# A search among crystals of space group I-42m for a prescribed maximum zone-centre phonon frequency without LO shift

This study searches 9 crystals of space group I-42m for a maximum zone-centre phonon frequency without LO shift of 307.0 cm⁻¹ within 20.0 cm⁻¹. Each candidate is evaluated in turn with PBE as implemented in the unnamed code. The mean nearest-neighbour distance of each candidate, known from earlier calculations, is listed below.

| candidate | mean nearest-neighbour distance (Å) |
|---|---|
| ZnAg2SnS4 | 2.44 |
| Hf3TiO8 | 1.98 |
| SrTi2PbO6 | 2.12 |
| SrHf2PbO6 | 2.21 |
| Hf3NbO8 | 2.04 |
| SrTi2SnO6 | 2.11 |
| SrZr2PbO6 | 2.22 |
| CdAg2GeSe4 | 2.52 |
| GaCd2CuS4 | 2.39 |

Earlier results for crystals of space group I-42m indicate that those with a larger mean nearest-neighbour distance mostly have a lower maximum zone-centre phonon frequency without LO shift, and this trend guides the choice of candidates.

1. The initial calculation, for SrHf2PbO6, returns a maximum zone-centre phonon frequency without LO shift of 784.1 cm⁻¹.
2. As this exceeds the target, a crystal with a larger mean nearest-neighbour distance is chosen next: CdAg2GeSe4, with 2.52 Å, which gives 248.7 cm⁻¹.
3. A straight line through the last two results places the target at a mean nearest-neighbour distance of about 2.49 Å. Of the remaining candidates, ZnAg2SnS4 (2.44 Å) comes closest and gives 315.1 cm⁻¹.

As this matches the target within the tolerance, the crystal sought has been found and the search terminates.